Suppose an effective hole mass of 1.339 mₑ is required, within 0.050 mₑ. Which of 11 crystals of space group C2/m provides it? We calculate candidates one at a time, using VASP with mBJ. The crystal structures used here had previously been relaxed with r2SCAN.

For each candidate, the band gap from earlier calculations is listed here.

<table>
<tr><th>candidate</th><th>band gap (eV)</th></tr>
<tr><td>Sc4AlInN6</td><td>1.92</td></tr>
<tr><td>TaFePb2O6</td><td>1.67</td></tr>
<tr><td>In2Ge2O7</td><td>4.32</td></tr>
<tr><td>Y2Sc2AlN5</td><td>1.23</td></tr>
<tr><td>Y3Ga4N7</td><td>2.60</td></tr>
<tr><td>Ge3PbO8</td><td>1.90</td></tr>
<tr><td>Y6Sc4GaInN12</td><td>1.43</td></tr>
<tr><td>Sc3AlIn2N6</td><td>2.24</td></tr>
<tr><td>V2ZnO6</td><td>2.66</td></tr>
<tr><td>Y3Sc4N7</td><td>1.01</td></tr>
<tr><td>ZrHfSn2S8</td><td>1.18</td></tr>
</table>

To guide the choice, we use a trend from earlier results for crystals of space group C2/m: those with a larger band gap mostly have a larger effective hole mass. For TaFePb2O6, the first candidate, the result is 0.584 mₑ. To bring the value up, the next candidate has a larger band gap: V2ZnO6 (2.66 eV). It returns 1.506 mₑ. Next, a linear estimate gives a band gap of about 2.48 eV, and Y3Ga4N7, with 2.60 eV, is the closest candidate left. It gives 0.657 mₑ. Taken together, the results so far and the rule that guided the search place the wanted crystal at a band gap between 2.60 eV and 2.66 eV. None of the untried candidates falls in that interval, so the search ends here without a match. The closest result was that of V2ZnO6, at 1.506 mₑ.